## On the biaxial strain in the (0001) plane required for a given effective hole mass of NaCNO (R3m)

Which biaxial strain in the (0001) plane brings the effective hole mass of NaCNO (R3m) to 2.501 mₑ, within 0.006 mₑ? Calculations with PBE in GPAW 26.7.0 can answer this. Before these calculations, the structures were relaxed with a different method, r2SCAN. Calculations can only be run at the following settings: -1, 0, +1 and +2 %.

At 0 %, the calculation gives 2.399 mₑ.
That is too low, and a single run does not show which way to go, so the next run was at −1 %. It gave 2.391 mₑ.
That moved away from the target. Going in the opposite direction, to +1 %, gave 2.462 mₑ.
Drawing a straight line through the two most recent points puts the target near +2.1 %, so the next run is at +2 %, the closest setting available, and it yields 2.503 mₑ.
That is close enough to the target of 2.501 mₑ, and the search concludes after four runs.